The aim is to find which of 11 crystals of the NiAs type has a lattice parameter a of 3.79 Å, to within 0.03 Å. The lattice parameter a is calculated for one candidate at a time with SevenNet-l3i5 in SevenNet 0.13.0.

The mean atomic mass is already known for every candidate and is listed below.

```
candidate	mean atomic mass (u)
PtTe	161.34
SiSn	73.40
ZnS	48.72
NiAs	66.81
TiS	39.96
NiBi	133.84
MgTe	75.95
GaAs	72.32
NiSb	90.23
PdBi	157.70
NaSb	72.38
```

Among crystals of the NiAs type, a higher mean atomic mass has mostly gone with a larger lattice parameter a in earlier results. This trend is used to choose which candidate to try.

The first candidate is SiSn, whose lattice parameter a comes out at 3.91 Å.

The result lies above the target. The next choice, NiAs, has a lower mean atomic mass of 66.81 u and gives 3.64 Å.

Since the result is below the target, NaSb is chosen next for its higher mean atomic mass of 72.38 u. Its result is 4.90 Å.

Since the result is above the target, GaAs is chosen next for its lower mean atomic mass of 72.32 u. Its result is 3.78 Å.

This is the crystal that was sought, and the search ends here.